Screening crystals that contain vanadium for a chosen density of states near the Fermi level

Here is a search problem. Which of these 11 crystals that contain vanadium has a density of states near the Fermi level of 0.612 states/eV per atom to within 0.009 states/eV per atom? We answer it with Quantum ESPRESSO at the PBE level, one candidate after another.

Here is the mean nearest-neighbour distance of each candidate, taken from earlier calculations.

| candidate | structure | mean nearest-neighbour distance (Å) |
|---|---|---|
| NaLaVO4 | I4mm | 2.04 |
| TiVO4 | I-4m2 | 1.93 |
| BiVO4 | P-4m2 | 2.04 |
| Hf2V2Si3Ge | Pm | 2.51 |
| TaVN | P4/nmm | 2.13 |
| ZrTi2VSi4 | Pmmm | 2.59 |
| V2CuAuSe4 | P-6m2 | 2.42 |
| VP | NiAs type | 2.39 |
| VMoN2 | P3m1 | 2.11 |
| Nb2VCN2 | I4mm | 2.12 |
| VPd3 | Cu3Au type | 2.76 |

For crystals that contain vanadium, earlier results show the mean nearest-neighbour distance and the density of states near the Fermi level mostly rising together, so a larger mean nearest-neighbour distance suggests a higher density of states near the Fermi level. That guides our choice.

Our first calculation is for NaLaVO4, and it gives a density of states near the Fermi level of 0.507 states/eV per atom. This is too low, so a crystal with a larger mean nearest-neighbour distance is chosen next: Nb2VCN2, with a mean nearest-neighbour distance of 2.12 Å. It gives 0.616 states/eV per atom. The result is close enough, so the search can stop here with this crystal.